The question is simple: for which share of Sb replaced by Bi does the volume per atom of VFeSb (half-Heusler) come to 17.178 Å³, within a margin of 0.060 Å³? Calculations with SevenNet-0 in SevenNet 0.13.0 supply the answer. Any answer has to come from a short list, since runs are available at 0, 25, 50, 75 and 100 % and nowhere in between.

A first calculation at 100 % comes out at 17.644 Å³.
The search began at an extreme setting, and the result came out too high. That leaves settings on one side only. Trying 75 % next gives 17.337 Å³.
That moved in the right direction but fell short, so we go further, to 25 %, and get 16.740 Å³.
The linear estimate from the two latest runs is about 62 %. Running at 50 %, the nearest possible setting, gives 17.036 Å³.
No available setting hits the target. The neighbouring settings 50 % and 75 % bracket 17.178 Å³, yet both miss it by more than the tolerance allows. The nearest result comes from 50 %, with 17.036 Å³. Interpolating linearly between them puts the target at roughly 62 %.

The full sequence of calculations, as described above, is set out in the table below.

| share replaced (%) | volume per atom (Å³) |
|---|---|
| 100 | 17.644 |
| 75 | 17.337 |
| 25 | 16.740 |
| 50 | 17.036 |